### Finding a crystal with a required ionisation energy among films that contain gallium

In this example we ask which of 9 films that contain gallium has an ionisation energy of 4.87 eV, within 0.08 eV. The ionisation energy is calculated for one candidate at a time, using PBE in Quantum ESPRESSO 7.5. All structures had been relaxed beforehand, using PBEsol. The following table gives the band gap for every candidate. These values were obtained in earlier calculations.

<table>
<tr><th>candidate</th><th>crystal structure</th><th>film</th><th>band gap (eV)</th></tr>
<tr><td>AlGa3O6(0001)</td><td>–</td><td>9 Å, Al at the surface</td><td>3.16</td></tr>
<tr><td>AlGa2P3(100)</td><td>I-4m2</td><td>7.7 Å</td><td>1.26</td></tr>
<tr><td>GaInAs2(11-20)</td><td>R3m</td><td>8.3 Å</td><td>1.03</td></tr>
<tr><td>GaInSb2(11-20)</td><td>P3m1</td><td>8.9 Å</td><td>0.94</td></tr>
<tr><td>GaInP2(110)</td><td>I-42d</td><td>8.0 Å</td><td>1.32</td></tr>
<tr><td>GaIn2N3(110)</td><td>–</td><td>11 Å, Ga at the surface</td><td>0.40</td></tr>
<tr><td>GaAlN2(110)</td><td>P4/mmm</td><td>6.2 Å</td><td>0.49</td></tr>
<tr><td>AlGaPN(11-20)</td><td>–</td><td>8 Å, N at the surface</td><td>0.19</td></tr>
<tr><td>GaPO4(100)</td><td>I-4</td><td>9.9 Å</td><td>3.33</td></tr>
</table>

It helps to know a trend seen in earlier results for films that contain gallium: a larger band gap usually comes with a higher ionisation energy. We rely on this trend when picking candidates.

For the first run we choose GaInP2(110), and obtain 5.29 eV. We are above the target, so we look for a smaller band gap. The choice falls on GaInSb2(11-20), with 0.94 eV, which gives 4.73 eV. If we draw a straight line through the last two results, we expect the target near a band gap of 1.03 eV. The closest remaining crystal is GaInAs2(11-20) (1.03 eV), which yields 4.92 eV. With this result we have found the crystal we were looking for, and no further candidates need to be examined.